The task is to find, among 12 crystals of space group P3m1 that contain arsenic, one with an elastic constant C11 of 96.5 GPa ± 2.0 GPa. Candidates are calculated one by one with LDA in CP2K 2026.2.

The table below gives the volume per atom of each candidate, taken from earlier calculations.

| candidate | volume per atom (Å³) |
|---|---|
| Al3AsPN | 17.13 |
| Al3As2P | 21.52 |
| In2AsP | 26.23 |
| Al4AsP3 | 20.57 |
| Al3AsP2 | 20.75 |
| Al3Sb2As | 26.32 |
| Al2AsP | 21.14 |
| In6As5P | 27.19 |
| AlIn2SbAs2 | 27.80 |
| AlIn2Sb2As | 29.80 |
| Ga2AsP | 20.92 |
| AlGa2As2P | 21.43 |

Earlier results on crystals of space group P3m1 that contain arsenic give a trend. Where the volume per atom is larger, the elastic constant C11 is mostly lower. The choice of candidate follows it.

The first candidate is Al3Sb2As. Its elastic constant C11 comes out at 112.7 GPa.

The value is too high. So the next pick is AlIn2SbAs2, whose volume per atom is larger, at 27.80 Å³. It gives 95.6 GPa.

This is the crystal sought. The search took two runs.